# Finding the strain along [0001] under uniaxial stress at which Ru6WMo (P-6m2) reaches a given mean nearest-neighbour distance

In this exercise we look for the strain along [0001] under uniaxial stress at which Ru6WMo (P-6m2) has a mean nearest-neighbour distance of 2.6557 Å, within 0.0030 Å. The calculations are done with PET-OMAD-S in UPET 0.3.1. Only the settings -2, -1, 0, +1 and +2 % are open to calculation, so the search proceeds over this list alone.

A first calculation at 0 % yields 2.6716 Å.

At this stage the value is too high. It is known that stretching a crystal usually moves its atoms apart, and so the setting -1 % should bring the value closer to the target. The run gives 2.6560 Å. That is close enough to 2.6557 Å to meet the tolerance, and the search is therefore finished.